Searching crystals of space group P6/mmm that contain boron for a set density

Among 11 crystals of space group P6/mmm that contain boron, the aim was a density of 6.303 g/cm³ to within 0.100 g/cm³. Each candidate was calculated in turn with PBE in VASP. For guidance, the mean atomic mass was already available for every candidate, as listed.

```
candidate  mean atomic mass (u)
ScB2P3                     26.6
Si3B2                      21.2
BaB2                       53.0
CaB2                       20.6
HfB5C2                     32.1
TlB8                       32.3
HfB5                       38.8
MgB2                       15.3
TiBe3AlB4                  16.1
SrB2                       36.4
WSi4B                      51.2
```

We relied on a trend seen earlier for crystals of space group P6/mmm that contain boron, where those with a higher mean atomic mass mostly also had a higher density.

1. The density of Si3B2, the first candidate, was 2.811 g/cm³.
2. The value fell short of the target, so we moved to a higher mean atomic mass and took WSi4B (51.2 u), which gave 6.350 g/cm³.

This was the crystal being looked for, and the search ended there.